Searching crystals that contain calcium for a given minimum direct gap

The question addressed here is which of 10 crystals that contain calcium reaches a minimum direct gap of 3.11 eV, allowing a deviation of 0.20 eV. Candidates were calculated singly with LDA in FLEUR. The geometries were taken from an earlier relaxation performed with r2SCAN.

For every candidate, the mean atomic mass is known beforehand and given below.

```
candidate         structure  mean atomic mass (u)
CaGeO3                 Pnma                  32.1
CaF2                   Pnma                  26.0
CaF2                 rutile                  26.0
CaHfO3     cubic perovskite                  53.3
CaMg2Bi2              P-3m1                 101.3
CaZrO3     cubic perovskite                  35.9
Ca2SiO4              I4/mmm                  24.6
NaCaBr3    cubic perovskite                  60.6
Ca2Ge                  Pnma                  50.9
CaTiO3     cubic perovskite                  27.2
```

For crystals that contain calcium, earlier results indicate that the minimum direct gap is mostly smaller where the mean atomic mass is higher. The choice of candidates follows this tendency.

A first calculation on CaF2 (Pnma) yields 7.44 eV.

The next candidate is CaHfO3, selected for its higher mean atomic mass of 53.3 u, since the previous value was too high. Its result is 3.76 eV.

The last two results define a straight line. It reaches the target at a mean atomic mass of about 58.1 u. Among those left, NaCaBr3 is closest, at 60.6 u, and gives 3.18 eV.

This crystal meets the target within the tolerance and is the one sought.